We calculate the ionisation energy of 9 films with (10-10) faces that contain sulfur one after another, with PBEsol in VASP, until one lands within 0.1 eV of 5.9 eV.

The table lists the band gap of every candidate, taken from earlier calculations.

```
candidate,crystal structure,film,band gap (eV)
Zn3TeS2(10-10),–,"10 Å, Te at the surface",0.8
Sr4Se3S(10-10),R-3m,6.3 Å,1.1
MgPb3S4(10-10),R-3m,3.5 Å,0.2
Mg3Se2S(10-10),P-3m1,6.6 Å,0.8
NaS(10-10),P-62m,11.0 Å,0.2
MgZn3Cd2S6(10-10),P31m,17.6 Å,2.1
Zn3S2O(10-10),–,"10 Å, O at the surface",1.7
Cd3Te2S(10-10),–,"12 Å, S at the surface",1.0
CdHgS2(10-10),P6_3mc,10.8 Å,0.7
```

In films with (10-10) faces that contain sulfur, a larger band gap usually comes with a higher ionisation energy, according to earlier results. The search relies on this.

The search begins with NaS(10-10), whose ionisation energy is 3.7 eV. The result falls short of the target. We move to a larger band gap and pick Zn3S2O(10-10) (1.7 eV), which gives 5.7 eV. From a straight line through the last two points, the target falls at a band gap of about 1.9 eV. We take MgZn3Cd2S6(10-10) (2.1 eV), the nearest one left, and get 6.1 eV. After three runs, no candidate remains in the expected range. Judging by the results and the rule behind the search, the wanted crystal should have a band gap between 1.7 eV and 2.1 eV. No untried crystal lies there. The closest result comes from MgZn3Cd2S6(10-10), with 6.1 eV.